The task: find the shear strain between [11-20] and [0001] at which YCo4Ni (P-6m2) has a density of states near the Fermi level of 1.350 states/eV per atom, give or take 0.006 states/eV per atom. Each trial is a PBE calculation run in SIESTA. For this exercise, a calculation can be done at 0, +2.25, +4.5 and +6.75 %, but not in between or beyond these values.

We start at +6.75 %. The result is 1.289 states/eV per atom. We began at one end of the range and got a value below the target. The search can only continue in one direction now. Trying +2.25 % gives 1.361 states/eV per atom. The target lies between the results at +2.25 % and +6.75 %, so we try +4.5 %, which lies between them. It gives 1.330 states/eV per atom. The target of 1.350 states/eV per atom lies between the results for +2.25 % and +4.5 %, which are neighbours among the available settings, but neither result is within the tolerance. The closest is +2.25 %, with 1.361 states/eV per atom. A straight line between the two results would reach the target at about +3.0 %.